Calculations with r2SCAN, run in the unnamed plane-wave code, are used to locate the share of Ir replaced by Ag at which the lattice parameter a of Ir (fcc) comes to 3.8462 Å, with a tolerance of 0.0007 Å. Calculations are available at 0, 1.85, 3.7 and 6.25 % and at no other settings.

At 6.25 %, the starting point, the result is 3.8577 Å. The first run was placed at one end of the range of settings, and its result came out too high. Only settings on one side are left to try, so the search moves to 1.85 %, which gives 3.8477 Å. The change was right in direction but too small. A run at 0 %, further along, yields 3.8441 Å. For the target of 3.8462 Å, the search ends without a match. The adjacent settings 0 % and 1.85 % fall on either side of it, neither within the tolerance. Closest is 1.85 %, at 3.8477 Å, and a straight line between the two results meets the target near 1.1 %.